### Tuning the volume per atom of BiI (C2/m) by strain along [100] under uniaxial stress

The question here is which strain along [100] under uniaxial stress gives BiI (C2/m) a volume per atom of 39.56 Å³, within 0.01 Å³. We calculate the volume per atom with PBE+D3(BJ), using VASP. Only the settings 0, +0.5, +1 and +1.5 % are open to us for calculations.

At 0 %, our first run yields 39.42 Å³. So far the result is too low. We know that stretching a crystal usually gives it more volume. This points to +0.5 %, which yields 39.49 Å³. Drawing a straight line through the last two results, we place the target at about +1.00 %. At +1 %, the nearest setting we can use, the result is 39.56 Å³. The result falls within the tolerance, so no further run is needed.